Finding among films that contain phosphorus a crystal with a target ionisation energy

Out of 8 films that contain phosphorus, the aim was to find one with an ionisation energy of 5.429 eV, allowing 0.080 eV. Candidates were calculated one after another with revPBE+D3(BJ) in CP2K. All crystal structures had been relaxed beforehand with PBE.

Before the search, we gathered the band gap of each candidate from earlier calculations:

| candidate | crystal structure | film | band gap (eV) |
|---|---|---|---|
| InBP2(11-20) | R3m | 7.4 Å | 0.641 |
| Al2GaIn2P5(11-20) | R3m | 6.0 Å | 0.721 |
| In5AsP4(100) | I-4m2 | 6.4 Å | 0.686 |
| Sr3Ca6BiAs2P3(110) | – | 9 Å, As at the surface | 0.234 |
| SrCa2BiP(110) | – | 9 Å, Bi at the surface | 0.266 |
| Al2AsP(11-20) | R3m | 9.9 Å | 0.954 |
| Sr3Ca6BiSb2P3(110) | – | 9 Å, Sb at the surface | 0.388 |
| AlGaInP3(010) | Cm | 8.0 Å | 1.527 |

Among films that contain phosphorus, earlier results showed that the ionisation energy was mostly higher where the band gap was larger. The search followed this trend.

1. The search started with SrCa2BiP(110). Its ionisation energy was 3.544 eV.
2. The value lay below the target, so the search moved to a larger band gap. For Al2AsP(11-20), with 0.954 eV, the calculation gave 5.382 eV.

The result was within the tolerance of the target, which identified this crystal as the one sought.